## Locating a desired density of states near the Fermi level among films that contain molybdenum

Here the aim was a density of states near the Fermi level of 0.433 states/eV per atom, within 0.030 states/eV per atom, among 14 films that contain molybdenum. Each candidate was calculated in turn at the PBE level in VASP.

The mean nearest-neighbour distance of each candidate, known from earlier calculations, is listed in the following table.

```
candidate,crystal structure,film,mean nearest-neighbour distance (Å)
TiMoC(100),I-4m2,6.4 Å,2.037
RuMoP(10-10),P-62m,15.7 Å,2.353
GaMoSi(0001),P3_212,6.6 Å,2.585
WMoN2(100),Pnnm,7.4 Å,2.111
TiNbMo2(001),–,"10 Å, Nb at the surface",2.619
TaMo(100),Cmmm,4.9 Å,2.655
MoSiGe(110),I4mm,9.3 Å,2.571
TiMoCS(11-20),P-6m2,6.4 Å,2.130
VNi4Mo(100),C2/m,6.3 Å,2.502
ReMo(10-10),R-3m,5.6 Å,2.667
CoNiCuMo(100),I-4m2,7.2 Å,2.448
Ni2MoSi3(111),–,"13 Å, Mo at the surface",2.327
NbMoCN(11-20),P3m1,8.8 Å,2.106
Nb2Mo3(100),C2/m,13.1 Å,2.652
```

For films that contain molybdenum, earlier results indicate that the density of states near the Fermi level is mostly higher where the mean nearest-neighbour distance is larger. This served as a guide in the search.

The first candidate, ReMo(10-10), gives a density of states near the Fermi level of 1.288 states/eV per atom.

Being too high, the value calls for a smaller mean nearest-neighbour distance. For NbMoCN(11-20), with 2.106 Å, the result is 0.394 states/eV per atom.

Assuming a linear relation between the last two points, the target corresponds to a mean nearest-neighbour distance of roughly 2.130 Å. Among the candidates left, TiMoCS(11-20) is closest at 2.130 Å, and it yields 0.612 states/eV per atom.

Next, WMoN2(100) was chosen for its smaller mean nearest-neighbour distance of 2.111 Å, since the previous value was too high. It yields 0.428 states/eV per atom.

The search among crystals stopped here, with the sought crystal identified after four runs.